Among 12 crystals that contain molybdenum, one with a maximum zone-centre phonon frequency without LO shift of 440 cm⁻¹ within 10 cm⁻¹ is sought. Candidates are calculated one after another using MACE-MPA-0 in MACE. Each candidate's volume per atom has been determined in earlier calculations. The values are as follows.

```
candidate	volume per atom (Å³)
HfWMoC2 (R3m)	12.5
Ti2Mo5 (C2/m)	15.9
HfMoCN (R3m)	11.0
TiMoGe (I4/mmm)	15.9
HfMoN (P3m1)	13.4
Ni6MoSi6 (P6/mmm)	11.7
Ta2NbMoC4 (C2/m)	11.1
Ti2RuMo2 (I4/mmm)	15.5
ZrTiMoSi6 (P2)	14.7
Ta2WMoSi8 (C222)	13.9
ZrHfMo2N4 (P4/mmm)	11.2
MoSiGe (Cmcm)	14.5
```

The choice of candidates rests on a trend seen in earlier results for crystals that contain molybdenum, where a larger volume per atom mostly comes with a lower maximum zone-centre phonon frequency without LO shift. HfWMoC2 is taken first and gives 593 cm⁻¹. Since the result is too high, MoSiGe is chosen next for its larger volume per atom (14.5 Å³). Its calculation yields 340 cm⁻¹. By a linear estimate, the target corresponds to a volume per atom of about 13.7 Å³. Ta2WMoSi8, whose volume per atom of 13.9 Å³ is nearest among the remaining candidates, yields 371 cm⁻¹. The value lies below the target. The search therefore moves to HfMoN, with a smaller volume per atom of 13.4 Å³, and obtains 435 cm⁻¹. The result matches the target of 440 cm⁻¹ within the tolerance, so this is the crystal that was looked for.